Which of these 16 crystals of three elements has a density of 4.3 g/cm³, within 0.2 g/cm³? We calculate the density with PBE in VASP, one candidate at a time. The mean atomic mass of all candidates is known beforehand and is given in the table.

```
candidate  structure  mean atomic mass (u)
Zn2CdSe3       P-4m2                 80.01
CaAlO           Immm                 27.69
CsTaB           Immm                108.22
Si2Sb5Se        P3m1                 92.99
Bi2TeO3        P-62m                 98.93
ZnBe3Se4       P-4m2                 51.04
Nd3Si2I       P4/mmm                102.63
Sb2Te4O       P6/mmm                109.99
B4As3N            Cm                 35.25
Si2NF2        I4/mmm                 21.63
TiMo2Ge6        Fmmm                 75.06
PdPt3Se8        P2/m                110.29
RbNa3Te2       P-6m2                 68.27
In2SiS          P2_1                 72.45
TiMoSi4         Amm2                 42.69
BaSr2O2         Fmmm                 68.91
```

Earlier results for crystals of three elements suggest a trend: a higher mean atomic mass usually comes with a higher density. The choice of candidates follows this trend. We start with RbNa3Te2. Its density is 3.6 g/cm³. We fell short, so next comes Zn2CdSe3, whose mean atomic mass of 80.01 u is higher. Its result is 5.7 g/cm³. A linear estimate from the last two results points to a mean atomic mass near 72.18 u. The closest remaining candidate is In2SiS (72.45 u), which gives 4.3 g/cm³. This crystal is the one we were looking for, since its result lies within the tolerance of the target.